Finding the biaxial strain in the (100) plane that gives ZrSi5N8 (Pm) a wanted density

Here we search for the biaxial strain in the (100) plane that gives ZrSi5N8 (Pm) a density of 3.452 g/cm³, within 0.005 g/cm³, using CHGNet 0.3.0 in the chgnet package. Keep in mind that runs can be done at -2.4, -1.6, -0.8 and 0 % and nowhere in between.

The first run, at -0.8 %, gives 3.485 g/cm³. The value is too high. Since stretching a crystal usually lowers its density, the next setting to try is 0 %, which gives 3.454 g/cm³. This meets the target within the tolerance, and the search ends.